**Tuning the mean nearest-neighbour distance of Pt (fcc) by share of Pt replaced by Cu**

Using LAMMPS 22 Jul 2025 with MEAM, we searched for the share of Pt replaced by Cu that brought the mean nearest-neighbour distance of Pt (fcc) to 2.751 Å, within a tolerance of 0.008 Å. Only the settings 0, 25, 50, 75 and 100 % were available for the calculations.

The search began at 25 %, which gave 2.729 Å.

The value so far was too low, so a second calculation was performed at 75 % to determine the direction. This gave 2.620 Å.

Reversing the direction of the last step, a run at 0 % gave 2.770 Å.

No available setting met the target. The target of 2.751 Å lay between the results for 0 % and 25 %, which are neighbouring settings, but neither result fell within the tolerance. The closest was 0 %, with 2.770 Å. Linear interpolation between the two results placed the target at about 12 %.